This section searches 8 crystals of space group P4mm that contain chlorine for a crystal with a band gap of 4.1 eV, allowing a deviation of 0.1 eV. Calculations with PBE in GPAW are carried out for one candidate after another. For each candidate, the volume per atom has already been calculated. These values are given in the table that follows.

<table>
<tr><th>candidate</th><th>volume per atom (Å³)</th></tr>
<tr><td>NaBiCl2F2</td><td>18.3</td></tr>
<tr><td>Cs2Li2Br3Cl</td><td>33.5</td></tr>
<tr><td>CsRbClF</td><td>35.6</td></tr>
<tr><td>Cs2BrCl</td><td>39.6</td></tr>
<tr><td>Zr2Ge2PCl</td><td>18.4</td></tr>
<tr><td>RbNaICl</td><td>39.4</td></tr>
<tr><td>CsSrICl2</td><td>43.6</td></tr>
<tr><td>CsTlBrCl</td><td>43.1</td></tr>
</table>

The choice is guided by earlier results for crystals of space group P4mm that contain chlorine, in which a larger volume per atom was mostly accompanied by a larger band gap.

The search begins with NaBiCl2F2, and the calculation gives 2.7 eV.

The value falls short of the target. The next choice is Cs2Li2Br3Cl, which has a larger volume per atom of 33.5 Å³, and the calculation gives 4.1 eV.

That result is within the tolerance, so this is the crystal that was sought.